Calculations with optB88-vdW in CP2K 2026.2 were run to find the strain along [11-20] under uniaxial stress that brings the band gap of InGaZnO4 (R3m) to 1.05 eV, within 0.01 eV. For this search, the permitted settings are -4.5, -3, -1.5 and 0 % and no others.

Starting at 0 %, the calculation yields 1.08 eV.
Because the opening run already used the outermost setting and came out too high, the search could move in one direction only. The next run used −3 %, with the result 1.02 eV.
According to a straight line through the last two runs, about −1.5 % should meet the target. The run at −1.5 %, the closest setting, gives 1.05 eV.
This lies within the tolerance, and the search ends here.